Dependence of the density of ZnGeN2 (R-3m) on the biaxial strain in the (0001) plane

Which biaxial strain in the (0001) plane brings the density of ZnGeN2 (R-3m) to 6.75 g/cm³, within 0.03 g/cm³, was established by successive PBE calculations with CP2K. Only the settings -2.4, -1.2, 0, +1.2 and +2.4 % can be examined, as the runs are restricted to these values.

Starting at 0 %, the calculation gives 6.89 g/cm³. It is known that stretching a crystal usually lowers its density. As the result so far was too high, the search continued with +2.4 %, yielding 6.63 g/cm³.

The straight line connecting the two latest results crosses the target at about +1.3 %, and the nearest available choice, +1.2 %, gives 6.76 g/cm³. This is close enough to the target of 6.75 g/cm³, and the search ended after three runs.

All runs mentioned in the preceding account are summarized below in their original order.

| strain (%) | density (g/cm³) |
|---|---|
| 0 | 6.89 |
| 2.4 | 6.63 |
| 1.2 | 6.76 |